So here's the problem: for LuAlO3 (Imma), what shear strain between [100] and [010] gives a minimum direct gap of 4.479 eV, to within 0.003 eV? We'll work it out with WC calculations in FLEUR MaX-R8.1. The structures weren't relaxed again. They had been relaxed with r2SCAN before. Runs exist for 0, +1.5, +3 and +4.5 %. Those are the only settings we can pick from.

Our first setting is 0 %, and it gives 4.472 eV. So the opening run was at the edge of the range, and it gave too low a value. There is no room to go further out, which means every remaining candidate is on one side. We take +1.5 % next and get 4.480 eV.

This result is within the tolerance, which ends the search. If we interpolate between the runs, exactly 4.479 eV would come at about +1.31 %.